The question is which of 9 crystals of space group R-3c has a minimum direct gap of 3.257 eV, within 0.200 eV. I calculated candidates one at a time using HSE06@PBE in GPAW. I used structures that had already been relaxed with r2SCAN.

I had the mean atomic mass for every candidate beforehand. Here it is:

```
candidate  mean atomic mass (u)
Y2O3                       45.2
Lu2Te3                    146.5
K6Br4O                     51.8
LuBO3                      46.8
LaAlO3                     42.8
Al2O3                      20.4
ZnGeO3                     37.2
LuAsO3                     59.6
AgNO3                      34.0
```

Earlier results for crystals of space group R-3c show that those with a higher mean atomic mass mostly have a smaller minimum direct gap. I used this to guide the choice.

The first candidate is Al2O3, and its minimum direct gap comes out as 8.125 eV.

Above the target, so I went to a higher mean atomic mass. LuAsO3 (59.6 u) gives 1.133 eV.

Linear estimate: mean atomic mass of about 47.7 u. Nearest candidate left: LuBO3 (46.8 u), result 7.409 eV.

The linear estimate from the last two points gives a mean atomic mass of about 55.3 u. Of the remaining crystals, K6Br4O comes closest at 51.8 u, with 3.247 eV.

That matches the target of 3.257 eV within the tolerance, so this crystal is the one, found after four runs.